This search concerns GaP (zinc blende): which biaxial strain in the (001) plane brings its in-plane stress to 1.5 GPa, within 0.3 GPa? Each run is a calculation with PBEsol in VASP. The runs are restricted to the settings -2.4, -1.2, +1.2 and +2.4 %. Intermediate values cannot be computed.

Starting at −2.4 %, the result is −3.7 GPa. The value obtained is too low. Physically, more stretching needs more tensile stress. The search accordingly proceeds to +1.2 %, with a result of 1.6 GPa. This is within the tolerance, and the search ends here.